Screening of crystals of space group Pm that contain nitrogen for a given mean nearest-neighbour distance

We looked for a mean nearest-neighbour distance of 1.825 Å, within 0.020 Å, among 13 crystals of space group Pm that contain nitrogen. One candidate at a time was calculated with LDA in CP2K. The following table lists the mean atomic mass, which is known for every candidate.

| candidate | mean atomic mass (u) |
|---|---|
| Al3BSb2N2 | 45.41 |
| Sc2GaBN4 | 28.31 |
| Ga3BSb2N2 | 61.44 |
| Zr3Si2GeN8 | 36.75 |
| Zr3Si3N8 | 33.57 |
| AlGa3SbPN2 | 52.11 |
| Al2Ga2PN3 | 33.30 |
| Sc2GaAsN4 | 36.32 |
| Ge2SiN4 | 32.77 |
| Al6As4PN | 42.21 |
| Ga6As4PN | 63.58 |
| SiGe5N8 | 35.95 |
| In3BSb2N2 | 78.35 |

For crystals of space group Pm that contain nitrogen, earlier results indicate that the mean nearest-neighbour distance is mostly larger where the mean atomic mass is higher. The choice of candidates follows this trend.

Al6As4PN was calculated first and gave a mean nearest-neighbour distance of 2.236 Å. With the result above the target, we turned to Sc2GaBN4, whose mean atomic mass of 28.31 u is lower. It yielded 1.779 Å. A straight line through the last two results puts the target at a mean atomic mass of about 29.71 u. Of the remaining candidates, Ge2SiN4 comes nearest, at 32.77 u, and it gave 1.767 Å. Ge2SiN4 did not follow the rule of thumb, since its result lay further from the target. The mean atomic mass is thus only a partial guide. To raise the result, the next candidate needed a higher mean atomic mass. Zr3Si2GeN8, with 36.75 u, gave 1.830 Å. It is therefore the crystal that was looked for. The search required four runs.